Searching crystals that contain bismuth for a given maximum zone-centre phonon frequency without LO shift

The goal: among 11 crystals that contain bismuth, find a maximum zone-centre phonon frequency without LO shift of 394 cm⁻¹. Within 20 cm⁻¹ is fine. The maximum zone-centre phonon frequency without LO shift comes from PBE, run in the unnamed code, candidate by candidate.

We already know the volume per atom of each candidate from earlier calculations. Here they are.

```
candidate,structure,volume per atom (Å³)
Cs4NbBiI12,R-3m,50.0
BiPO4,I4_1/amd,13.5
Sn3Bi2,P-3m1,34.0
BiSb2I2Br,P2_1,38.3
NaBiO2,C2/c,16.1
Cs4NbBiBr12,R-3m,41.7
La4BiSb,I4mm,33.7
Cs4NbBiCl12,R-3m,37.2
ScPb2BiO6,Fm-3m,14.6
Rb2Bi3,Fmmm,44.6
KBiO2,R-3m,18.0
```

We look at earlier results for crystals that contain bismuth. Those with a larger volume per atom mostly show a lower maximum zone-centre phonon frequency without LO shift. So we choose with that in mind. Let's begin with Rb2Bi3. We get 120 cm⁻¹. Too low. So next we want a smaller volume per atom. That's Sn3Bi2, at 34.0 Å³. It gives 102 cm⁻¹. The result for Sn3Bi2 moved away from the target. That goes against the rule of thumb. So the volume per atom isn't all that counts. We keep going. Since the value is too low, the next candidate should have a smaller volume per atom. We choose KBiO2 (18.0 Å³), which gives 383 cm⁻¹. This crystal fits. The search ends here.